Which of 11 crystals that contain iron reaches a density of 6.35 g/cm³ within 0.20 g/cm³? I address this with PBEsol calculations in Quantum ESPRESSO 7.5, one candidate after another.

Each candidate's mean atomic mass is known in advance, as listed in the following table.

```
candidate,mean atomic mass (u)
Sc5FeN6 (P-3m1),30.4
V6FeNi (Pm-3),52.5
AlFeCo2 (Cmcm),50.2
FeN (zinc blende),34.9
InFe2Sb (P-6m2),87.1
Ti2MnFe (P4/mmm),51.6
Ti2FeCoSb2 (R3m),75.7
Mn3Fe3Ge2 (P-6m2),59.7
MnFeCo (I4mm),56.6
FeCN2 (P-6m2),24.0
Fe2PO5 (I4_1/amd),27.8
```

In earlier results for crystals that contain iron, candidates with a higher mean atomic mass mostly showed a higher density. I choose the next candidate accordingly.

The first candidate is V6FeNi, for which I obtain 7.18 g/cm³. The value lies above the target, so I select AlFeCo2, with a lower mean atomic mass of 50.2 u. I find 7.47 g/cm³. Contrary to the rule of thumb, AlFeCo2 lies further from the target, which shows that the mean atomic mass alone does not decide the outcome. Since the value is too high, the next candidate should have a lower mean atomic mass. I take Sc5FeN6 (30.4 u), which yields 4.86 g/cm³. From a linear estimate based on the last two results, I expect the target near a mean atomic mass of 41.7 u. The nearest remaining candidate is FeN, at 34.9 u, which yields 6.38 g/cm³. I find the target of 6.35 g/cm³ met by FeN, with 6.38 g/cm³, after four runs.